Finding the pressure that gives GaBSbN (R3m) the wanted mean nearest-neighbour distance

This search looks for the pressure that gives GaBSbN (R3m) a mean nearest-neighbour distance of 1.8400 Å, within 0.0020 Å. All runs use PBE in SIESTA. Only a fixed set of settings is available for runs, namely 0, 3, 6, 9 and 12 GPa.

Starting at 0 GPa, we get 1.8748 Å. So far the result is too high. The physics helps here: pressure usually brings the atoms closer together. Following that, we go to 3 GPa, which gives 1.8628 Å.

A linear estimate based on the last two runs lands at about 8.7 GPa. The run at the nearest setting, 9 GPa, gives 1.8413 Å. That lands within the tolerance, so we are done after three runs.